We wish to determine the strain along [0001] under uniaxial stress for which Ga2CS (R3m) has a mean nearest-neighbour distance of 2.092 Å, allowing a tolerance of 0.001 Å. Each trial is a calculation with PBEsol, carried out in GPAW. Calculations are available only at the following settings: -2, -1, 0, +1 and +2 %.

Starting at −1 %, we obtain 2.083 Å. As the value found so far is too low and stretching a crystal usually moves its atoms apart, the search continues with 0 %. The result at this setting is 2.086 Å. From a linear estimate based on the last two runs, the target should be reached at about +2.0 %. The run at +2 %, the nearest possible setting, gives 2.092 Å. This value is close enough to 2.092 Å, and the search is complete after three runs.